The question here is at which biaxial strain in the (0001) plane the maximum zone-centre phonon frequency without LO shift of GaS (P6_3/mmc) reaches 368.0 cm⁻¹, within 2.0 cm⁻¹. Calculations with PBEsol+D3(BJ) in GPAW answer it. Since the calculations can only be done at -1.5, 0, +1.5 and +3 %, the question really comes down to which of these settings gets closest.

The first run, at 0 %, gives 378.8 cm⁻¹.

Too high so far. To see which way the value moves, a second run was made at +1.5 %, with the result 368.3 cm⁻¹.

Since this is within the tolerance, the search is finished, with two runs in total.